**Screening crystals that contain caesium for a given bulk modulus**

Using rev-vdW-DF2 in CP2K, the bulk modulus is calculated for candidates from a set of 9 crystals that contain caesium, one after another, until one reaches 8.5 GPa within 0.7 GPa. From earlier calculations, the mean nearest-neighbour distance is known for every candidate. The values are shown below.

| candidate | structure | mean nearest-neighbour distance (Å) |
|---|---|---|
| CsRbCd2Br6 | Fm-3m | 3.00 |
| CsRbNaScF6 | P4/nmm | 2.27 |
| CsSrBr2Cl | Pm | 3.10 |
| CsF | rock salt | 3.02 |
| CsCdBr3 | cubic perovskite | 3.01 |
| CsSr4 | R-3m | 4.28 |
| CsH | rock salt | 3.18 |
| CsSrBrCl2 | P4mm | 3.06 |
| CsRbPdIBr5 | Imm2 | 2.82 |

Earlier results for crystals that contain caesium show that those with a larger mean nearest-neighbour distance mostly have a lower bulk modulus. This guides the choice of candidates. Starting with CsSrBr2Cl, the search obtains a bulk modulus of 19.8 GPa. The value exceeds the target. The next choice is CsH, which has a larger mean nearest-neighbour distance of 3.18 Å, and the calculation gives 10.2 GPa. The result lies above the target, so the search turns to CsSr4, whose mean nearest-neighbour distance of 4.28 Å is larger. Its calculated value is 8.6 GPa. That result is within the tolerance, so this is the crystal that was sought.